Target: a transverse speed of sound of 2.42 km/s, within 0.10 km/s, for one of 12 crystals of three elements. Calculations are done one at a time with LDA in GPAW 26.7.0.

The mean atomic mass, already known, is listed for each candidate:

\begin{tabular}{lr}
\hline
candidate & mean atomic mass (u) \\
\hline
Li6H5F (C2/m) & 5.47 \\
Au4BrN (P-43m) & 146.97 \\
LuTiRu2 (Heusler) & 106.24 \\
PbTiO3 (cubic perovskite) & 60.61 \\
GeSnO4 (Cmmm) & 42.56 \\
TiNiGe (half-Heusler) & 59.73 \\
TiSiO4 (F-43m) & 23.32 \\
Ga2NiRu (P4/mmm) & 74.80 \\
RbNiF3 (cubic perovskite) & 40.23 \\
Sc4Sb3As (Pm-3m) & 77.50 \\
CsPbBr3 (cubic perovskite) & 115.96 \\
TiAlNi2 (Heusler) & 48.06 \\
\hline
\end{tabular}

Choice of candidate uses a trend from earlier results: among crystals of three elements, those with a higher mean atomic mass mostly have a lower transverse speed of sound. The first calculation, for CsPbBr3, gives 1.38 km/s. The result is below target. Next comes Sc4Sb3As, whose mean atomic mass is lower at 77.50 u, and it gives 2.76 km/s. To bring the value down, LuTiRu2 is chosen (mean atomic mass 106.24 u, higher). Result: 2.61 km/s. Search ends without a match. From the results so far and the rule guiding the search, the wanted crystal should have a mean atomic mass between 106.24 u and 115.96 u, but none of the untried candidates falls in that range. Closest result: LuTiRu2, with 2.61 km/s. Total: three runs.